Here is how I searched 8 crystals of space group Imm2 that contain arsenic for a band gap of 1.20 eV, within 0.05 eV. The runs used LDA in Quantum ESPRESSO, one candidate at a time. All crystal structures come from an earlier relaxation with r2SCAN. Here are the candidates with their known mean atomic masses:

\begin{tabular}{lr}
\hline
candidate & mean atomic mass (u) \\
\hline
Ga5As4P & 68 \\
Al5As4P & 47 \\
GaInBAs3 & 70 \\
In5As4P & 90 \\
AlIn2As2N & 70 \\
Al3As2P & 44 \\
Al2GaAs3 & 58 \\
Nb2AsP & 73 \\
\hline
\end{tabular}

The choice follows a trend seen for crystals of space group Imm2 that contain arsenic: where the mean atomic mass is higher, the band gap is mostly smaller.

The first candidate was Nb2AsP. Its band gap came out at 0.00 eV.

Too low. Next was Al3As2P, with a lower mean atomic mass of 44 u. The result was 1.34 eV.

A linear estimate from the last two results points to a mean atomic mass near 47 u. The closest remaining candidate is Al5As4P (47 u). The result was 1.31 eV.

A straight line through the last two results puts the target at a mean atomic mass of about 58 u. Of those left, Al2GaAs3 comes nearest, at 58 u. It gave 1.22 eV.

This one fits, so I stopped here.